**A chosen minimum direct gap sought among crystals of space group I-4 that contain oxygen**

Calculations with mBJ in VASP were used to find, among 14 crystals of space group I-4 that contain oxygen, one whose minimum direct gap is 7.48 eV, within 0.20 eV. One candidate was calculated at a time. The crystal structures had been relaxed with PBEsol before these calculations were made.

Below, each candidate is given with its mean atomic mass, which was known in advance.

```
candidate,mean atomic mass (u)
LiLaW2O8,53.46
Hf2SiGeO8,48.81
LiGeBO4,22.05
ZrHfGeSnO8,49.09
ZrTi2SnO8,36.14
LiLaMo2O8,38.81
Zn4SiGeO8,35.02
LiLaTe2O8,44.09
CuAuRe2O8,63.41
LiSiBO4,15.69
GaNO4,24.62
AlNO4,17.50
ScNO4,20.49
HfGe2SnO8,47.54
```

Earlier results for crystals of space group I-4 that contain oxygen show that those with a higher mean atomic mass mostly have a smaller minimum direct gap, and this was used to guide the choice of candidates.

First, AlNO4 was calculated, with a result of 8.74 eV. To bring the result down, GaNO4 was taken next, as its mean atomic mass of 24.62 u is higher. It gave 7.55 eV. This lies within the tolerance, and the search was stopped after two runs, with this crystal as the result.